## Looking through crystals of space group R3m for a crystal with a given density

Using VASP with LDA, we go through 10 crystals of space group R3m, one at a time, to find a density of 3.72 g/cm³ within 0.10 g/cm³.

Below, each candidate is listed with its mean atomic mass, which we already know.

```
candidate,mean atomic mass (u)
NiPtS2,79
Zn3BeHg3S7,74
AlInSbN,69
GaInSbAs,95
SrTiO3,37
Si5Ge2C3,32
InB3Sb4,79
Y2AlGa2N5,41
Al3BP4,27
Sc3AlInN5,35
```

We let earlier results for crystals of space group R3m guide the choice. In those, the ones with a higher mean atomic mass mostly have a higher density.

The first candidate is InB3Sb4, with a density of 6.26 g/cm³. With the result above the target, the next choice is Y2AlGa2N5, which has a lower mean atomic mass of 41 u. Its result is 6.31 g/cm³. This time the rule of thumb fails: Y2AlGa2N5 takes us further from the target, which shows that the mean atomic mass alone does not decide the outcome. We continue. With the result above the target, the next choice is Al3BP4, which has a lower mean atomic mass of 27 u. Its result is 2.49 g/cm³. Drawing a straight line through the two latest results suggests a mean atomic mass of about 32 u. The closest remaining candidate is Si5Ge2C3 (32 u), which gives 3.77 g/cm³. That meets the target of 3.72 g/cm³, and this crystal is the one we were after.